Tuning the band gap of RbBr (rock salt) by share of Rb replaced by Ag

The question addressed here is at which share of Rb replaced by Ag the band gap of RbBr (rock salt) equals 1.67 eV to within 0.10 eV. Calculations with r2SCAN in GPAW 26.7.0 are used to answer it. The crystal structures had been relaxed beforehand with PBEsol. The available runs are restricted to the settings 0, 25, 50, 75 and 100 %.

The search starts at 100 %, where the result is 1.26 eV. Because the initial run was made at the extreme setting and its value was too low, the search could continue in one direction only. At 75 % the value is 1.39 eV. Drawing a straight line through the two most recent results gives about 21 % for the target. The run at 25 %, the nearest available setting, gives 2.08 eV. A straight line through the last two runs reaches the target at about 55 %. The nearest available setting is 50 %, which gives 1.68 eV. With this result the target of 1.67 eV is met within the tolerance, and the search ends.